The task is to identify which of 8 films that contain gold has a density of states near the Fermi level of 0.420 states/eV per atom, within 0.008 states/eV per atom. The density of states near the Fermi level is calculated with r2SCAN in GPAW, one candidate at a time. The candidates and their mean nearest-neighbour distance, as known from earlier calculations, are given in the table below.

| candidate | crystal structure | film | mean nearest-neighbour distance (Å) |
|---|---|---|---|
| Ga2Au(111) | antifluorite | 10.5 Å | 2.64 |
| Cu2AgAu2(0001) | – | 12 Å, Cu at the surface | 2.70 |
| Ag3Au2(0001) | – | 12 Å, Ag at the surface | 2.88 |
| Al2Au(111) | antifluorite | 10.4 Å | 2.57 |
| AgAu2Pd2(0001) | – | 12 Å, Pd at the surface | 2.84 |
| Ag5Au4(100) | I4/mmm | 8.6 Å | 2.84 |
| AgAu2(0001) | CdI2 type | 21.1 Å | 2.90 |
| Li2AgAu2(0001) | – | 12 Å, Li at the surface | 2.66 |

Since earlier results for films that contain gold show a lower density of states near the Fermi level mostly where the mean nearest-neighbour distance is larger, the candidates are chosen with this in view.

1. The first calculation, for Ag5Au4(100), gives 0.283 states/eV per atom.
2. The value is below the target. A smaller mean nearest-neighbour distance is therefore sought, and Li2AgAu2(0001) (2.66 Å) is calculated next, giving 0.350 states/eV per atom.
3. As the result falls short of the target, the next candidate should have a smaller mean nearest-neighbour distance. Al2Au(111), at 2.57 Å, is chosen and yields 0.483 states/eV per atom.
4. A linear estimate from the two latest results gives a mean nearest-neighbour distance of approximately 2.61 Å. Of the candidates not yet calculated, Ga2Au(111) lies nearest at 2.64 Å, and it yields 0.425 states/eV per atom.

The search among the crystals is therefore complete, with this crystal meeting the target of 0.420 states/eV per atom.